ZrTiSiGe (Pmmm): which strain along [001] under uniaxial stress gives a volume per atom of 16.743 Å³, to within 0.010 Å³? Calculations with PBEsol in GPAW 26.7.0 should answer this. We are restricted to 0, +1, +2 and +3 %. Any other setting cannot be run.

The first calculation, at 0 %, comes out at 16.479 Å³. The result is too low, and stretching a crystal usually gives it more volume. Moved to +2 % accordingly, which gives 16.647 Å³.

A straight line through the last two runs reaches the target at about +3.1 %. Nearest available setting is +3 %, which gives 16.737 Å³. This is close enough to 16.743 Å³, so the search ends here, after three runs.